Which of 9 crystals that contain arsenic has an effective electron mass of 0.319 mₑ, give or take 0.030 mₑ? To answer this, we calculate the effective electron mass of one candidate after another, using WC in Quantum ESPRESSO. The structures entering these calculations come from an earlier relaxation with PBE.

Before starting, we gather the minimum direct gap of each candidate from earlier calculations in the following table.

| candidate | structure | minimum direct gap (eV) |
|---|---|---|
| MgSiAs2 | Pna2_1 | 1.406 |
| AlIn2AsP2 | P3m1 | 0.398 |
| Al4As3P | Amm2 | 1.320 |
| RuAs2 | Pnnm | 0.764 |
| BiAsO4 | Cmcm | 2.170 |
| CsTlAs2F12 | P-1 | 5.005 |
| AlGa2AsP2 | P3m1 | 1.066 |
| Al2SbAs | P-4m2 | 1.029 |
| Al4AsP3 | Amm2 | 1.333 |

Since earlier results for crystals that contain arsenic show that those with a larger minimum direct gap mostly have a larger effective electron mass, we let the minimum direct gap guide our choice.

The calculation for AlIn2AsP2, our first candidate, yields 0.045 mₑ.

That falls short of the target, so we move to MgSiAs2, which has a larger minimum direct gap of 1.406 eV. The calculation gives 0.371 mₑ.

A straight line through the last two results puts the target at a minimum direct gap of about 1.245 eV. Nearest remaining: Al4As3P (1.320 eV), which gives 0.302 mₑ.

The calculation for Al4As3P gives 0.302 mₑ, within the tolerance, so we stop here after three runs.